Candidates among crystals of space group Cm for a set minimum direct gap

The search covers 14 crystals of space group Cm. The goal is a minimum direct gap within 0.080 eV of 2.378 eV, computed with PBE+D3 in CP2K for one candidate after another. The calculations start from structures that had already been relaxed with PBE.

The mean atomic mass of each candidate is known in advance and given below.

\begin{tabular}{lr}
\hline
candidate & mean atomic mass (u) \\
\hline
Al6Ga2P7N & 33 \\
Bi3SbTe5Se & 147 \\
Li4SiGeS6 & 27 \\
GaInO3 & 47 \\
Cd3HgSe2S2 & 95 \\
GaAlP2 & 40 \\
AlGa2SbAs2 & 73 \\
AlGaIn2O6 & 42 \\
GaB4P5 & 27 \\
Rb6AlGaO6 & 50 \\
AlGaIn2S6 & 52 \\
Al3Ga2InN6 & 35 \\
AlGaIn2Se6 & 80 \\
SiGeN2O & 29 \\
\hline
\end{tabular}

Earlier calculations on crystals of space group Cm show mean atomic masses and minimum direct gaps mostly moving in opposite directions: a higher mean atomic mass tends to come with a smaller minimum direct gap. The search relies on this.

The search starts with Al6Ga2P7N, which yields 0.595 eV. The result lies below the target. A crystal with a lower mean atomic mass comes next, Li4SiGeS6 (27 u), and gives 2.394 eV. The result meets the target, so this crystal ends the search.